Objective: one of 12 sheets that contain indium with an ionisation energy of 5.43 eV, to within 0.02 eV. Method: PBE+D3(BJ) in GPAW 26.7.0, one candidate per run. From earlier calculations, the candidates have the following mean nearest-neighbour distances:

| candidate | form | mean nearest-neighbour distance (Å) |
|---|---|---|
| GaInSe2 | 4 layers | 2.57 |
| In2PBr | single layer | 2.66 |
| In2SeS | 3 layers | 2.59 |
| In4Te2SeS | 2 layers | 2.70 |
| InSe | 4 layers | 2.68 |
| GaIn3Se4 | 2 layers | 2.59 |
| InBiTeSe2 | single layer | 2.87 |
| GaInS2 | 4 layers | 2.45 |
| Ga5InSe6 | single layer | 2.49 |
| GaInTe2 | single layer | 2.69 |
| InS | 4 layers | 2.53 |
| GaIn2Se2S | 2 layers | 2.53 |

For sheets that contain indium, a lower ionisation energy is mostly found together with a larger mean nearest-neighbour distance, according to earlier results. Candidates are chosen accordingly.

For GaIn3Se4, the first candidate, the calculated ionisation energy is 5.57 eV. This is above the target, so the next candidate has a larger mean nearest-neighbour distance: In2PBr, with a mean nearest-neighbour distance of 2.66 Å. It gives 5.53 eV. A straight line through the last two results places the target at a mean nearest-neighbour distance of about 2.84 Å. The closest remaining candidate is InBiTeSe2 (2.87 Å), which gives 5.27 eV. Linear estimate: mean nearest-neighbour distance of about 2.74 Å. Among the remaining candidates, In4Te2SeS (2.70 Å) is nearest and yields 5.33 eV. The result is too low. Next is a crystal with a smaller mean nearest-neighbour distance: InSe, with 2.68 Å. It gives 5.43 eV. This crystal is therefore identified as the one sought, and no further candidates are examined.